**Screening crystals of three elements for a wanted maximum zone-centre phonon frequency without LO shift**

Among 13 crystals of three elements, we search for one with a maximum zone-centre phonon frequency without LO shift of 167 cm⁻¹ within 20 cm⁻¹, calculating each candidate separately with r2SCAN in the unnamed code.

The table below lists the mean nearest-neighbour distance of every candidate, taken from earlier calculations.

```
candidate  structure  mean nearest-neighbour distance (Å)
GaIn3P4          R3m                                 2.48
Si3CO8            C2                                 1.52
Y2CdS4        spinel                                 2.62
PbSb2O6        P-31m                                 2.06
Zn2CuAu      Heusler                                 2.64
Hg6SeS5         P3m1                                 2.58
TaNbP2          Imm2                                 2.53
GaInO3           R32                                 2.03
Ga3In2N5       I-4m2                                 2.00
Ca4ClF7           Pm                                 2.29
Na3NbSe4       I-43m                                 2.66
Sn5PbSe6        C2/m                                 2.99
CdPbO3           R-3                                 2.17
```

Earlier results for crystals of three elements show that those with a larger mean nearest-neighbour distance mostly have a lower maximum zone-centre phonon frequency without LO shift. This was used to guide the choice of the next candidate.

The first calculation, for Ca4ClF7, gives 423 cm⁻¹. The value lies above the target. The next candidate, Zn2CuAu, has a larger mean nearest-neighbour distance of 2.64 Å and gives 167 cm⁻¹. This crystal is therefore the one the search was looking for.